A target maximum atomic spin moment among films that contain iron

Which crystal, of 11 films that contain iron, reaches a maximum atomic spin moment of 2.78 μB, within 0.04 μB? Candidates are calculated singly with LDA in VASP 6.6.1. The crystal structures were relaxed beforehand with PBEsol. From earlier calculations, the density of states near the Fermi level is known for every candidate:

| candidate | crystal structure | film | DOS within 0.2 eV of the Fermi level (states/eV per atom) |
|---|---|---|---|
| FeNi3(100) | I4/mmm | 7.0 Å | 1.21 |
| Fe4Co(001) | I4/mmm | 21.1 Å | 1.11 |
| RbFeS2(001) | C2/c | 7.2 Å | 0.68 |
| AlFe(110) | CsCl type | 8.0 Å | 1.11 |
| Fe2TeSe(100) | Pmmn | 3.9 Å | 1.02 |
| AlIn2Fe4(001) | – | 10 Å, In at the surface | 0.95 |
| FeCoRu(010) | – | 8 Å, Ru at the surface | 1.47 |
| Fe2B(101) | I4/mcm | 8.0 Å | 0.94 |
| Mn2FeSn(100) | Ama2 | 6.3 Å | 1.49 |
| Fe2NiPt(110) | Pmmm | 4.2 Å | 1.27 |
| GaFe3(110) | Fm-3m | 8.0 Å | 0.98 |

Among films that contain iron, a higher density of states near the Fermi level has mostly gone with a larger maximum atomic spin moment in earlier results. The choice follows this trend.

For GaFe3(110), the first candidate, the maximum atomic spin moment comes out as 2.41 μB. Too low. Next comes Fe4Co(001), with a higher density of states near the Fermi level of 1.11 states/eV per atom. Result: 2.77 μB. This is the crystal that was looked for, so the search ends.